We search 10 crystals of three elements for one with a volume per atom of 11.763 Å³, within 0.400 Å³, and calculate the volume per atom with PBE in GPAW 26.7.0 for one candidate at a time. Each candidate comes with a known mean atomic mass, listed below.

\begin{tabular}{lr}
\hline
candidate & mean atomic mass (u) \\
\hline
Ta2GeSe (Imm2) & 128.38 \\
Al4Ga8C3 (C2) & 46.78 \\
Mn5CuSe6 (R-3) & 67.67 \\
TaMoAs3 (C2/m) & 100.33 \\
NaCoO2 (P-3m1) & 28.48 \\
Na3Au3Sb2 (R-3m) & 112.92 \\
MnFe3Co2 (P-3m1) & 56.72 \\
CoCuGe2 (Pmn2\_1) & 66.93 \\
Zr2Nb4C3 (P-3m1) & 65.57 \\
SnSiO4 (I4\_1md) & 35.13 \\
\hline
\end{tabular}

The choice follows a trend from earlier results for crystals of three elements: where the mean atomic mass is higher, the volume per atom is mostly larger.

The first candidate is Na3Au3Sb2, and its volume per atom comes out at 25.919 Å³.

Too high. We therefore turn to NaCoO2, whose mean atomic mass is lower at 28.48 u, and obtain 9.859 Å³.

The linear estimate through the last two points is a mean atomic mass of 38.49 u. The nearest candidate still open is SnSiO4, with 35.13 u. The result is 10.331 Å³.

By linear estimate from the last two results, the target lies near a mean atomic mass of 55.31 u. The closest remaining candidate, MnFe3Co2 at 56.72 u, gives 11.549 Å³.

The result identifies this crystal as the one sought, which completes the search.